The task is to find the biaxial strain in its plane at which the band gap of CrBrO (single layer) reaches 1.146 eV, within 0.010 eV. This is answered by calculations with r2SCAN in VASP. All calculations use crystal structures that had previously been relaxed with PBEsol. Runs are possible at -3, -1.5, 0 and +1.5 %, and at no intermediate or other setting.

The search begins at 0 %, where the result is 1.216 eV.
The value is too high, and with only one run the direction is undetermined. The second run, at -1.5 %, gives 1.149 eV.
This result is acceptable within the tolerance, which ends the search.